One at a time, 13 crystals of space group P4mm are calculated with PBEsol in CP2K 2026.2 until one shows a density of 9.1 g/cm³, within 0.2 g/cm³.

The following table gives the known mean atomic mass of each candidate.

```
candidate,mean atomic mass (u)
HfTiPb2O6,73.7
HfPbO3,86.7
CaTiO3,27.2
TiRu2MoN2,62.3
Ba2ZrTiO6,51.0
BaPd2GeP,90.8
Zn2Ni3Pd3N2,65.4
Ba2TiSnO6,53.7
PbTiO3,60.6
ZrGeO3,42.4
BaZrAg2Sb4,116.4
Ca2ZrTiO6,31.5
KNbSO2,39.2
```

Since earlier results for crystals of space group P4mm show a higher mean atomic mass mostly going with a higher density, the candidates are chosen accordingly.

Calculated first, CaTiO3 gives 3.9 g/cm³. With the result below the target, HfPbO3 is chosen for its higher mean atomic mass of 86.7 u. It gives 10.3 g/cm³. By a linear estimate from the last two results, the target corresponds to a mean atomic mass of about 75.5 u. The closest remaining candidate, HfTiPb2O6 at 73.7 u, gives 9.2 g/cm³. The crystal thus meets the target within the tolerance, and the search ended.